One candidate at a time, SevenNet-l3i5 calculations in SevenNet give the bulk modulus of 14 crystals of space group C2/m, until one reaches 154.8 GPa within 7.0 GPa. Values of the volume per atom, known from earlier calculations, are available for every candidate:

| candidate | volume per atom (Å³) |
|---|---|
| Sr4ScNbO8 | 15.2 |
| Sr2TaRuO6 | 13.0 |
| Ge3Bi2Te3Se3 | 29.0 |
| Ca2ZrTiO6 | 12.5 |
| HfWMo2N4 | 10.7 |
| CuAu3Sn4 | 22.7 |
| NbVW2 | 15.9 |
| Ti2WMoC4 | 10.3 |
| Lu2Si2O7 | 12.7 |
| HfMoN2 | 11.2 |
| Ca2ZrTeO6 | 13.9 |
| Ni3Pd2 | 12.8 |
| CoNi2Sn2S2 | 16.4 |
| ZnSnO3 | 14.3 |

Earlier results for crystals of space group C2/m show that those with a larger volume per atom mostly have a lower bulk modulus. The search uses this to choose the next candidate.

The first candidate is ZnSnO3, with a bulk modulus of 72.3 GPa.

The result is too low, so the next candidate has a smaller volume per atom: Ti2WMoC4, with 10.3 Å³. It gives 282.0 GPa.

The last two results define a straight line that meets the target at a volume per atom of about 12.7 Å³. The nearest remaining candidate, Lu2Si2O7 at 12.7 Å³, yields 151.8 GPa.

This crystal meets the target of 154.8 GPa, found after three runs.